At which biaxial strain in the (001) plane does the minimum direct gap of MgS (rock salt) reach 3.55 eV, within 0.02 eV? Calculations with LDA in VASP answer this. Calculations can only be carried out at the following settings: -2, -1, 0, +1 and +2 %.

The search begins with a run at +1 %, which gives 3.69 eV. The first result exceeds the target. A second point is needed to see the direction, so we calculate at 0 % and get 3.84 eV. From a straight line through the two latest points, the target should be near +1.9 %. At +2 %, the nearest possible setting, we get 3.55 eV. This is within the tolerance of the target, so the search ends here.